## Which of the films with (010) faces has the ionisation energy we need

The question for this entry: which of 9 films with (010) faces has an ionisation energy of 4.7 eV, within 0.1 eV? We calculate the ionisation energy with PBEsol in VASP 6.6.1, one candidate at a time. Before starting, it helps to have the mean nearest-neighbour distance of each candidate at hand. These values come from earlier calculations:

```
candidate         crystal structure                    film  mean nearest-neighbour distance (Å)
Al2AsP(010)                  Pmc2_1                  13.6 Å                                 2.38
Sn2Sb2Te4Se(010)                 Cm                   6.1 Å                                 2.80
ZrO2(010)                      Pnma                   5.1 Å                                 2.00
AlIn2Sb3(010)                  Imm2                  13.6 Å                                 2.72
Na2CdSnSe4(010)                C2/m                   4.0 Å                                 2.65
KCSN(010)                         –  13 Å, S at the surface                                 1.71
MgCd3O4(010)                   Amm2                   8.7 Å                                 2.05
Na2Zn2S3(010)                P2_1/c                   3.5 Å                                 2.33
ZrHfO4(010)                    Pmmn                   3.6 Å                                 1.98
```

Among films with (010) faces, a larger mean nearest-neighbour distance mostly goes with a lower ionisation energy, according to earlier results. This tells us where to look first.

For MgCd3O4(010), the first candidate, the ionisation energy is 5.4 eV. To bring the value down we choose a larger mean nearest-neighbour distance: Al2AsP(010) has 2.38 Å and gives 5.4 eV. The result is above the target. We move to a larger mean nearest-neighbour distance and pick AlIn2Sb3(010) (2.72 Å), which gives 4.6 eV. The result lies within the tolerance, so this crystal is the one we wanted.